Using HSE06 in VASP, we calculate the minimum direct gap of 13 crystals of three elements one at a time until we find one that reaches 4.3 eV within 0.2 eV.

From earlier calculations we already know the mean nearest-neighbour distance of each candidate, as listed in the following table.

| candidate | structure | mean nearest-neighbour distance (Å) |
|---|---|---|
| Sr3CdO4 | Pm-3m | 2.530 |
| CsSnI3 | Cmcm | 3.334 |
| ScGa3N4 | P-43m | 1.979 |
| Ca2SiO4 | I4/mmm | 1.943 |
| SrCaO2 | R-3m | 2.473 |
| Ba2HfSe4 | I4/mmm | 2.778 |
| ScAl3N4 | P3m1 | 1.910 |
| Ca5TeSe4 | I4/m | 2.947 |
| Li6I3N | P-3m1 | 2.469 |
| MgCdSe2 | P-4m2 | 2.598 |
| TaTlF8 | Amm2 | 1.991 |
| LaLuO3 | Pnma | 2.242 |
| Rb3TeF | Pm-3m | 3.008 |

Earlier results for crystals of three elements show that those with a larger mean nearest-neighbour distance mostly have a smaller minimum direct gap, and this guides our choice among the candidates.

For the first candidate, ScGa3N4, the minimum direct gap comes to 3.7 eV. As the last result is too low, we pick ScAl3N4, whose mean nearest-neighbour distance of 1.910 Å is smaller, and find 4.3 eV. This crystal thus meets the target of 4.3 eV within the tolerance, and the search is complete after two runs.